# In-plane stress of Pd3Pt2IrGe3 (Pm) as a function of biaxial strain in the (010) plane

We search for the biaxial strain in the (010) plane that brings the in-plane stress of Pd3Pt2IrGe3 (Pm) to -3.10 GPa. The tolerance is 0.50 GPa. All runs use PBEsol in VASP. The settings available for runs are -3, -1.5, +1.5 and +3 %, and no others.

A run at +1.5 % comes first. It gives 1.82 GPa.

The current value is too high. The next setting follows from physics, because more stretching needs more tensile stress. We choose -1.5 %. It yields -2.90 GPa. This is close enough to the target of -3.10 GPa. The search is complete.